**Finding the pressure that gives B2PN (P-6m2) a chosen lattice parameter a**

The aim here is to find the pressure that gives B2PN (P-6m2) a lattice parameter a of 2.8861 Å, within 0.0010 Å. All runs use r2SCAN+rVV10, in VASP. The calculations cover only the settings 0, 1.5, 3, 4.5 and 6 GPa.

A first run is made at 3 GPa. The result is 2.8967 Å. The result so far is too high. Since pressure usually shortens the lattice parameters, the next setting is 6 GPa. It gives 2.8865 Å. That is within the tolerance, so no further run is needed.